Finding the biaxial strain in the (0001) plane that gives Ti3Co3SiGe2 (P-6) a chosen density of states near the Fermi level

For Ti3Co3SiGe2 (P-6), the task is to find the biaxial strain in the (0001) plane at which the density of states near the Fermi level equals 0.753 states/eV per atom to within 0.008 states/eV per atom. The runs below are r2SCAN calculations done in VASP. Calculations are available at -1, 0, +1 and +2 % and at no other settings.

The first run, at 0 %, gives 0.699 states/eV per atom. We are below the target, but one run cannot tell us the direction. A second run at +2 % gives 0.814 states/eV per atom.

The last two runs define a straight line, which crosses the target at about +0.9 %. At +1 %, the nearest available setting, the result is 0.750 states/eV per atom. This meets the tolerance, and the search finishes.